**Finding the pressure at which BeO (wurtzite) reaches a given elastic constant C11**

The elastic constant C11 of BeO (wurtzite) depends on the pressure. We seek the setting that gives 530.9 GPa, within 5.0 GPa, using calculations with PBEsol in Quantum ESPRESSO 7.5. Runs may be carried out at 0, 5, 10 and 20 GPa, and at no other settings.

The calculation at 0 GPa, our starting point, gives 437.8 GPa. The first run was placed at one end of the range of settings, and its result came out too low. Only settings on one side are left to try, so the search moves to 10 GPa, which gives 485.4 GPa. A straight line through the last two runs reaches the target at about 19.6 GPa. The nearest available setting is 20 GPa, which gives 529.7 GPa. This value is close enough to 530.9 GPa, and the search is complete after three runs.